The task is to find the biaxial strain in the (0001) plane at which the density of AlBN2 (R3m) reaches 3.438 g/cm³, within 0.010 g/cm³. Calculations with PBEsol in VASP 6.6.1 answer it. Settings are fixed in advance. They are -1.5, 0, +1.5 and +3 %, and runs are possible at these only.

First run: at 0 %, the value is 3.348 g/cm³.

The value so far is too low. It is known that stretching a crystal usually lowers its density. The next setting is therefore −1.5 %. It gives 3.436 g/cm³.

The result meets the target of 3.438 g/cm³ within the tolerance. The search stops after two runs.